## Finding the biaxial strain in the (001) plane that gives V2H (C2/m) a target density

Which biaxial strain in the (001) plane brings the density of V2H (C2/m) to 5.83 g/cm³, within 0.01 g/cm³? Calculations with PET-MAD-S 1.6 in UPET 0.3.1 can answer this. Calculations can only be run at the following settings: -3, -1.5, 0, +1.5 and +3 %.

At 0 %, the calculation gives 5.97 g/cm³. At this point the result is too high. It is known that stretching a crystal usually lowers its density, so the search moves to +3 %. This gives 5.83 g/cm³. This lies within the tolerance, so the search ends here.